Which of 14 crystals of space group C2/m has a maximum zone-centre phonon frequency without LO shift of 494 cm⁻¹, within 20 cm⁻¹? We calculate the maximum zone-centre phonon frequency without LO shift one candidate at a time with PET-OMat-S in UPET. The table below lists the volume per atom of each candidate from earlier calculations.

<table>
<tr><th>candidate</th><th>volume per atom (Å³)</th></tr>
<tr><td>Nb4VN5</td><td>10.658</td></tr>
<tr><td>Ni2Ag3</td><td>14.869</td></tr>
<tr><td>Tl2BiSbTe4</td><td>35.863</td></tr>
<tr><td>Fe3Ni2</td><td>11.357</td></tr>
<tr><td>YSc6AlN8</td><td>11.628</td></tr>
<tr><td>MnFeB8</td><td>7.302</td></tr>
<tr><td>ZrHfNb4N6</td><td>11.377</td></tr>
<tr><td>VW3Si8</td><td>13.498</td></tr>
<tr><td>Li2IrO3</td><td>13.228</td></tr>
<tr><td>HfW2Si6</td><td>14.527</td></tr>
<tr><td>ZrHfCo4Si4</td><td>13.457</td></tr>
<tr><td>ZrHfTiN3</td><td>11.195</td></tr>
<tr><td>Co4Ir</td><td>11.722</td></tr>
<tr><td>HfTaNb2N4</td><td>11.206</td></tr>
</table>

Earlier results for crystals of space group C2/m suggest a rule of thumb. If the volume per atom is larger, the maximum zone-centre phonon frequency without LO shift is mostly lower, and this steers the search.

First comes YSc6AlN8, with a result of 640 cm⁻¹. The result is too high. Next comes HfW2Si6, whose volume per atom is larger at 14.527 Å³, and it yields 393 cm⁻¹. Fitting a straight line to the last two results gives about 13.342 Å³ for the volume per atom. The closest candidate left is Li2IrO3 (13.228 Å³), which yields 859 cm⁻¹. Since the value is too high, we try VW3Si8, which has a larger volume per atom (13.498 Å³). It gives 428 cm⁻¹. The value falls short, and ZrHfCo4Si4 (volume per atom 13.457 Å³, which is smaller) comes next, giving 498 cm⁻¹. The search therefore ends with this crystal as the one we are looking for.